Which of 9 crystals of space group R3m has an isotopically pure lattice thermal conductivity at 300 K of 8.8 W/(m K), within 0.4 W/(m K)? The isotopically pure lattice thermal conductivity at 300 K is calculated for one candidate at a time, with PET-OMAD-S+D3(BJ) in UPET 0.3.1.

The following table gives the Debye temperature of the candidates, as obtained in earlier calculations.

| candidate | elastic Debye temperature (K) |
|---|---|
| Mg2Cd2TeS3 | 219 |
| Sc2AlIn2N5 | 645 |
| AlInO3 | 584 |
| Zn5Te2Se2S | 254 |
| YSc2In2N5 | 593 |
| Sc2GaIn2N5 | 573 |
| Y2ScGaN4 | 557 |
| ScAl2GaN4 | 901 |
| Cd5Te2Se2S | 167 |

Among crystals of space group R3m, a higher Debye temperature has mostly been found together with a higher isotopically pure lattice thermal conductivity at 300 K in earlier results. The search makes use of this.

The first candidate is Y2ScGaN4, and its isotopically pure lattice thermal conductivity at 300 K comes out as 6.0 W/(m K).

Since the value lies below the target, Sc2AlIn2N5 follows, with its higher Debye temperature of 645 K. It yields 8.8 W/(m K).

This crystal is therefore the one that was sought, and the search ends here.